The question is at which biaxial strain in the (001) plane the volume per atom of TiCo (CsCl type) reaches 13.455 Å³, to within 0.030 Å³. Calculations with VASP 6.6.1 at the r2SCAN level are used to answer it. Calculations are, however, available only at -1.5, -0.75, 0, +0.75 and +1.5 %, so the answer must be drawn from these settings alone.

Starting at 0 %, one obtains 13.326 Å³. +1.5 % is the setting taken next. The reasoning is straightforward: the value is at present too low, and stretching a crystal usually gives it more volume. At +1.5 % the calculation gives 13.592 Å³. Taking the last two results to lie on a straight line gives an estimate of about +0.73 %, and the run is made at the nearest available setting, +0.75 %. It gives 13.457 Å³. This falls within the tolerance, and the search concludes after three runs.